Runs with PBE in CP2K search for the biaxial strain in the (0001) plane that brings the in-plane stress of BN (wurtzite) to -35.445 GPa, within 3.000 GPa. The available settings are -3, -1.5, +1.5 and +3 %, and nothing in between can be run.

A first calculation at -1.5 % returns -16.755 GPa.
Because more stretching needs more tensile stress, a value that is too high calls for a move toward -3 %. There the result is -35.924 GPa.
This lies within the tolerance. Done in two runs.
For exactly -35.445 GPa, interpolation between runs gives about -2.96 %.